## Solving for the strain along [010] under uniaxial stress at which BaTiO3 (Amm2) reaches a target minimum direct gap

Task: find the strain along [010] under uniaxial stress that brings the minimum direct gap of BaTiO3 (Amm2) to 4.54 eV. The result may deviate by 0.04 eV. We compute with G0W0@PBE in ABINIT. A separate relaxation with PBEsol gave the crystal structures. Only the following settings can be computed: -1.5, 0, +1.5 and +3 %.

At 0 %, the first run yields 4.08 eV. Too low. A single run cannot show the direction. The next run is at -1.5 %. It yields 3.82 eV.

A straight line through the last two runs reaches the target at about +2.7 %. The nearest available setting is +3 %. It gives 4.54 eV. The result is close enough to 4.54 eV. No further run is needed.